**Selection of a crystal of prescribed electron affinity from films that contain scandium**

Which of 9 films that contain scandium has an electron affinity of 1.871 eV (tolerance 0.080 eV)? Candidates are evaluated sequentially with HSEsol in VASP. The calculations used structures relaxed at the r2SCAN level.

Earlier calculations give the band gap of each candidate:

```
candidate,crystal structure,film,band gap (eV)
Sc2GeTe4(100),I-4m2,8.7 Å,1.147
ScInO3(0001),R-3,9.6 Å,4.425
Sc2HfGeO7(010),Cm,4.4 Å,4.948
Y2ScAlO6(11-20),P-6m2,7.1 Å,4.614
ScAl2InN4(11-20),P3m1,6.6 Å,2.636
ScIn2N3(100),Cmc2_1,16.0 Å,2.162
ScGaO3(001),Pnma,10.0 Å,4.407
Sc5GaN6(010),C2/m,4.7 Å,0.379
YSc2InN4(100),I4/mmm,7.0 Å,1.934
```

The selection is guided by earlier results for films that contain scandium: in these, the electron affinity mostly falls as the band gap rises. For Sc2GeTe4(100), the first candidate, the calculated electron affinity is 3.964 eV. This is above the target, so the next candidate has a larger band gap: Sc2HfGeO7(010), with a band gap of 4.948 eV. It gives 1.917 eV. This crystal is therefore identified as the one sought, and no further candidates are examined.